Among 11 crystals that contain zinc, one with a minimum direct gap of 2.434 eV, within 0.100 eV, is wanted. The calculations are done with rSCAN in GPAW, candidate by candidate. For the structure relaxation, r2SCAN was used, which is not the method behind the values shown here. The table below lists the mean atomic mass of each candidate, which is already known.

| candidate | mean atomic mass (u) |
|---|---|
| Zn2CdS3 (Cmc2_1) | 56.6 |
| ZnCd5Te6 (P31m) | 116.1 |
| Zn6TeSe3S2 (Pm) | 68.4 |
| ZnF2 (rutile) | 34.5 |
| TiZnF6 (R-3) | 28.4 |
| Mg2ZnCdSe4 (Cm) | 67.8 |
| Zn4SeS3 (Pm) | 54.6 |
| Zn3TeS2 (P3m1) | 64.6 |
| Zn2SeS (P-6m2) | 60.4 |
| Mg2ZnCd3Te6 (C222) | 101.4 |
| ZnCuAgSnS4 (I-4) | 60.5 |

Earlier results for crystals that contain zinc show that those with a higher mean atomic mass mostly have a smaller minimum direct gap. We use this to guide the choice of the next candidate.

1. We begin with TiZnF6. Its minimum direct gap comes out as 4.564 eV.
2. Since the result is above the target, we look for a higher mean atomic mass. Zn6TeSe3S2, at 68.4 u, gives 1.449 eV.
3. The linear estimate from the last two results is a mean atomic mass of about 55.8 u. The closest remaining candidate is Zn2CdS3, with 56.6 u, and it yields 2.238 eV.
4. Drawing a straight line through the previous two points, the target should be near a mean atomic mass of 53.7 u. The nearest remaining candidate is Zn4SeS3, at 54.6 u, which gives 2.369 eV.

Zn4SeS3 gives 2.369 eV, close enough to 2.434 eV, and the search is complete.